This search asks at which strain along [1-100] under uniaxial stress WS2 (R3m) reaches a minimum direct gap of 2.162 eV, within 0.007 eV. VASP 6.6.1 with SCAN supplies the values. The crystal structures come from an earlier relaxation with HSE06+D3. The available runs use -2.4, -1.6, -0.8 and 0 %, and nothing lies in between.

The first run, at -1.6 %, gives 2.113 eV.

We need a second point, because the value is too low and one run does not show the way. At -2.4 % we get 2.159 eV. The search ends here, since the result matches 2.162 eV within the tolerance.